**On the strain along [001] under uniaxial stress required for a prescribed band gap of BaSnO3 (cubic perovskite)**

We determine the strain along [001] under uniaxial stress at which the band gap of BaSnO3 (cubic perovskite) reaches 1.410 eV to within 0.010 eV, using r2SCAN calculations performed with the unnamed code. In the present work, only the settings -1, 0, +1 and +2 % were accessible to calculation.

A first calculation is made at 0 %, giving 1.565 eV.

Because the value is too high and one run alone does not reveal which way to proceed, a second calculation at -1 % is carried out. It returns 1.628 eV.

The straight line through the preceding two runs meets the target at roughly +2.5 %. At the nearest available setting, +2 %, the result is 1.416 eV.

This value lies within the tolerance, and the search therefore ends after three runs.